The search covers 12 crystals of the CsCl type. Mean nearest-neighbour distance is calculated successively with WC in Quantum ESPRESSO until a value within 0.0200 Å of 2.4531 Å is found. The candidates and their known mean atomic mass:

```
candidate	mean atomic mass (u)
AlFe	41.4
ZrRu	96.1
MnPt	125.0
AlCo	43.0
CoSi	43.5
LiZr	49.1
LaMg	81.6
TaAl	104.0
InRh	108.9
ZnCu	64.5
TaW	182.4
NbV	71.9
```

Trend used for selection, valid for crystals of the CsCl type: a higher mean atomic mass usually goes with a larger mean nearest-neighbour distance, according to earlier results. Candidate 1: MnPt, result 2.6692 Å. Since the value is above the target, ZrRu is chosen for its lower mean atomic mass (96.1 u). Result: 2.8036 Å. The result for ZrRu moved away from the target, contrary to the rule of thumb. Mean atomic mass is therefore not the only factor. Since the value is above the target, AlFe is chosen for its lower mean atomic mass (41.4 u). Result: 2.4664 Å. The crystal sought has been found, after three runs.